Task: find the pressure that brings the density of V3Si (Pm-3n) to 5.90 g/cm³ (tolerance 0.02 g/cm³). Method: PET-OMat-S, program: UPET 0.3.1. Admissible settings: 0, 4, 8 and 12 GPa. No intermediate values can be computed.

At 0 GPa, the first run yields 5.78 g/cm³. The value so far is too low. Since pressure raises the density, the next run uses 8 GPa. It gives 6.03 g/cm³. A line through the last two points meets the target at about 3.8 GPa. The run at 4 GPa, the nearest setting, yields 5.91 g/cm³. The deviation from the target 5.90 g/cm³ is within the tolerance. The search ends here.